The aim is to find the share of Cl replaced by S that brings the film height of YCl (sheet) to 6.268 Å, to within 0.009 Å. Each run is a calculation with PBE in SIESTA. Calculations are available only at 0, 5.56, 12.5 and 25 %.

The calculation at 25 %, the first in the series, gives 6.176 Å. The search began at the end of the range of settings, where the result came out too low. This leaves settings on one side only. With 5.56 % the calculation gives 6.362 Å. The last two runs, joined by a straight line, point to about 15.4 %. The nearest setting on offer is 12.5 %. It gives 6.272 Å. This meets the target of 6.268 Å within the tolerance, which ends the search.